Here we search among crystals. There are 11 crystals that contain antimony to choose from. We want a transverse speed of sound of 2.29 km/s (within 0.03 km/s). Each calculation uses UPET with PET-MAD-S 1.6+D3(BJ) and covers one candidate.

We already know the mean nearest-neighbour distance of every candidate from earlier calculations. Here they are.

```
candidate,structure,mean nearest-neighbour distance (Å)
Al5Sb4As,I-4,2.57
Ga3In3Sb2P4,Cm,2.45
Ga2In2SbAs2P,C2,2.47
AlGa2InSb4,P3m1,2.67
Al2In2SbAs2P,Pm,2.49
GaInSb2,P3m1,2.69
Mg3SbP,P3m1,2.69
CsHgSb,P6_3/mmc,3.21
TaSbO5,Pm,1.92
AlInSbAs,P3m1,2.55
Ga2In3Sb5,Cm,2.71
```

For crystals that contain antimony, past results show a trend. When the mean nearest-neighbour distance is larger, the transverse speed of sound is mostly lower. We let this guide the search.

1. The first candidate is Mg3SbP. Its transverse speed of sound comes out at 2.12 km/s.
2. With the result below the target, the search moved to AlInSbAs, whose mean nearest-neighbour distance is smaller at 2.55 Å, and obtained 2.28 km/s.

So this is the crystal that matches the target of 2.29 km/s. The search ends.